Search over biaxial strain in the (0001) plane for a target volume per atom in GaInTeSe (P-6m2)

This search aimed to find the biaxial strain in the (0001) plane that brings the volume per atom of GaInTeSe (P-6m2) to 30.46 Å³, within 0.03 Å³. All runs used PBE+D3(BJ) in CP2K 2026.2. Runs were only possible at -0.5, 0, +0.5 and +1 %.

Starting at 0 %, we obtained 30.08 Å³. Because stretching a crystal usually gives it more volume and the last result was too low, the next setting followed directly: +1 %. Its run gave 30.46 Å³. With that, the target was met and the search was closed.